This search looks among 10 crystals that contain chlorine for one whose formation energy is -2.37 eV/atom within 0.05 eV/atom, calculating candidates one by one with MS2 in VASP. Values of the volume per atom from earlier calculations are available for all candidates and appear in the table that follows.

<table>
<tr><th>candidate</th><th>structure</th><th>volume per atom (Å³)</th></tr>
<tr><td>CsSnIBrCl</td><td>Pmmm</td><td>40.56</td></tr>
<tr><td>CsCdCl3</td><td>cubic perovskite</td><td>29.21</td></tr>
<tr><td>SrCl2</td><td>fluorite</td><td>28.56</td></tr>
<tr><td>La2Br3Cl3</td><td>P-6</td><td>28.86</td></tr>
<tr><td>Rb2CdCl4</td><td>I4/mmm</td><td>31.84</td></tr>
<tr><td>Ca6As3BrCl2</td><td>P31m</td><td>30.77</td></tr>
<tr><td>CsSnBrCl2</td><td>P4/mmm</td><td>36.14</td></tr>
<tr><td>SrCl2</td><td>Pnnm</td><td>33.64</td></tr>
<tr><td>Li6MgCl8</td><td>Fm-3m</td><td>17.71</td></tr>
<tr><td>Rb2CdI2Cl2</td><td>I4/mmm</td><td>36.78</td></tr>
</table>

The choice of candidates was guided by earlier results for crystals that contain chlorine, in which a larger volume per atom mostly came with a higher formation energy.

We begin with Rb2CdCl4, which gives -1.70 eV/atom.

With the result too high, the search moves to SrCl2 (fluorite), whose volume per atom of 28.56 Å³ is smaller, and obtains -2.65 eV/atom.

Following a linear estimate of about 29.53 Å³ for the volume per atom, we choose CsCdCl3, the closest remaining candidate at 29.21 Å³, and obtain -1.57 eV/atom.

The value exceeds the target, so the next candidate has a smaller volume per atom. This is La2Br3Cl3, with 28.86 Å³, and it gives -2.39 eV/atom.

This crystal therefore meets the target of -2.37 eV/atom, which completes the search after four runs.